This search looks for a crystal with a transverse speed of sound of 2.2 km/s, within 0.1 km/s, among 14 crystals of four elements. Each candidate is calculated separately with PBE as implemented in the unnamed code. The table below lists the mean nearest-neighbour distance of each candidate, taken from earlier calculations.

| candidate | mean nearest-neighbour distance (Å) |
|---|---|
| ScInCu2O4 (P-3m1) | 1.92 |
| GaInSbAs (I2_12_12_1) | 2.61 |
| InBSbP (R3m) | 2.21 |
| MgAu2SiS4 (Pmn2_1) | 2.24 |
| HfGe2SnO8 (Cm) | 1.94 |
| Al6CoNi3Ru2 (Cmmm) | 2.50 |
| Zn2CrAl3S8 (R-3m) | 2.37 |
| MgHgTeSe (R3m) | 2.72 |
| La2NiSnO6 (P2_1/c) | 2.16 |
| NaSc2CuTe4 (P4/mmm) | 2.94 |
| ScAlBi2O6 (P-6m2) | 2.06 |
| Cs4TiGeCl12 (R-3m) | 2.67 |
| NaLaSO (P4/nmm) | 2.57 |
| Si3GeN4O2 (P1) | 1.69 |

For crystals of four elements, earlier results indicate that the transverse speed of sound is mostly lower where the mean nearest-neighbour distance is larger. This trend is used to select the next candidate. The search begins with MgHgTeSe, which gives 1.6 km/s. With the value too low, the next choice is Al6CoNi3Ru2, whose mean nearest-neighbour distance of 2.50 Å is smaller. The calculation gives 3.7 km/s. From the last two results, a linear estimate locates the target at a mean nearest-neighbour distance of about 2.66 Å. Cs4TiGeCl12, at 2.67 Å, is the closest candidate left and gives 1.2 km/s. A linear estimate from the last two results puts the target near a mean nearest-neighbour distance of 2.60 Å. The nearest remaining candidate is GaInSbAs (2.61 Å), which yields 2.2 km/s. This lies within the tolerance, which identifies this crystal as the one sought.